Which of the crystals of four elements has the density we want

Here there are 10 crystals of four elements, and the goal is the one whose density comes to 6.8 g/cm³, within 0.2 g/cm³. Each candidate is calculated separately with PET-OMAD-S, using UPET 0.3.1. For every candidate the mean atomic mass is already known, and here it is:

| candidate | structure | mean atomic mass (u) |
|---|---|---|
| SrCaTi2O6 | I-42m | 31.94 |
| HfTaWN3 | P3m1 | 97.55 |
| ScGa2InN4 | R3m | 44.41 |
| MgCdW2O6 | Pmn2_1 | 60.04 |
| Ti6TaNb5Al12 | I4mm | 52.35 |
| KNaTiO3 | C2/c | 26.33 |
| CuBiTeO | P4/nmm | 104.03 |
| BaSrLi2P2 | Imm2 | 50.13 |
| Al2InSb2As | Cm | 81.20 |
| Ca6As2Br3Cl3 | P-4m2 | 52.60 |

So, going by earlier results for crystals of four elements, a higher mean atomic mass mostly means a higher density, and that is how the candidate is chosen. Beginning with HfTaWN3, we get a density of 15.4 g/cm³. We're above the target, so we pick ScGa2InN4, whose mean atomic mass of 44.41 u is lower. That gives 6.9 g/cm³. That matches the target of 6.8 g/cm³, so this is the crystal the search was after.